The minimum optical phonon frequency of AlGaSbP (Pmm2) depends on the biaxial strain in the (010) plane. We look for the setting that gives 65.6 cm⁻¹, within 0.5 cm⁻¹. Each run uses PBEsol in the unnamed plane-wave code. The runs exist for -2, -1, 0, +1 and +2 %, and for no other settings.

At 0 % the calculation gives 71.7 cm⁻¹. This is above the target. We do not yet know the direction, so a second run at -1 % follows. It yields 69.1 cm⁻¹.

We draw a straight line through the last two results. It hits the target near -2.3 %. We run at -2 %, the closest setting, and get 65.9 cm⁻¹. This is close enough. We end the search here.